Calculations with r2SCAN in GPAW 26.7.0 are made, one candidate after another, to find which of 10 crystals of space group R-3 reaches a minimum direct gap of 3.5 eV within 0.1 eV. Listed below is the formation energy of each candidate, as found in earlier calculations.

```
candidate  formation energy (eV/atom)
MnSiO3                          -2.43
MnGeO3                          -1.88
MgTiO3                          -3.23
TiZnBr6                         -1.26
MnSnO3                          -1.86
MgSiO3                          -2.91
CaHgC2O6                        -1.75
LaSn2BiO6                       -1.70
ZnGeO3                          -1.76
LuScB2S6                        -1.33
```

The selection is guided by a trend found earlier for crystals of space group R-3: those with a higher formation energy tend to have a smaller minimum direct gap. For MgSiO3, the first candidate, the calculation yields 7.1 eV. This is too high, so a crystal with a higher formation energy is taken next: LaSn2BiO6, whose formation energy is -1.70 eV/atom. It gives 1.8 eV. Drawing a straight line through the last two points, one expects the target at a formation energy of roughly -2.09 eV/atom. MnGeO3, with -1.88 eV/atom, lies nearest to this and yields 2.0 eV. As the result falls short of the target, the next candidate should have a lower formation energy. MnSiO3, with -2.43 eV/atom, gives 3.5 eV. This value agrees with the target of 3.5 eV within the tolerance, so this crystal is the one sought.